This memo describes a search among 10 films that contain sulfur for one with a surface energy of 0.644 J/m², within 0.010 J/m². Candidates are calculated one by one with r2SCAN+D4 in the unnamed code.

The table below lists the mean nearest-neighbour distance of each candidate, as known from earlier calculations.

| candidate | crystal structure | film | mean nearest-neighbour distance (Å) |
|---|---|---|---|
| In2S3(10-10) | R-3c | 7.6 Å | 2.4739 |
| CaCu2S2(11-20) | P-3m1 | 15.4 Å | 2.4021 |
| InAg2BS4(100) | I-4 | 11.1 Å | 2.1256 |
| AgGaS2(110) | I-42d | 18.0 Å | 2.3196 |
| Cd2SeS(110) | I-42d | 8.4 Å | 2.5168 |
| Cu2SiS3(110) | Cmc2_1 | 16.3 Å | 2.1519 |
| Ag2S3(100) | Fdd2 | 12.0 Å | 2.2251 |
| CdS(10-10) | wurtzite | 7.1 Å | 2.4602 |
| Zn2Cd2SeS3(11-20) | R3m | 6.0 Å | 2.3702 |
| MgCdHg3S5(100) | Imm2 | 8.3 Å | 2.4621 |

Among films that contain sulfur, a larger mean nearest-neighbour distance has in earlier results mostly gone with a lower surface energy. The choice of candidates is guided accordingly.

The search begins with In2S3(10-10). Its surface energy is calculated as 0.450 J/m². Since the result falls short of the target, the next candidate should have a smaller mean nearest-neighbour distance. This is AgGaS2(110) (2.3196 Å), which gives 0.587 J/m². From a straight line through the previous two results, the target should lie at a mean nearest-neighbour distance of about 2.2554 Å. The nearest remaining crystal, Ag2S3(100) at 2.2251 Å, gives 0.595 J/m². To raise the result, the next crystal has a smaller mean nearest-neighbour distance: Cu2SiS3(110), at 2.1519 Å. Its calculation gives 0.602 J/m². The result lies below the target, so InAg2BS4(100) is taken next because of its smaller mean nearest-neighbour distance of 2.1256 Å. It gives 0.834 J/m². After five runs, no untried candidate lies within the expected range of mean nearest-neighbour distance, which runs from 2.1256 Å to 2.1519 Å. The nearest value recorded was 0.602 J/m², for Cu2SiS3(110). The search therefore ends here without a result.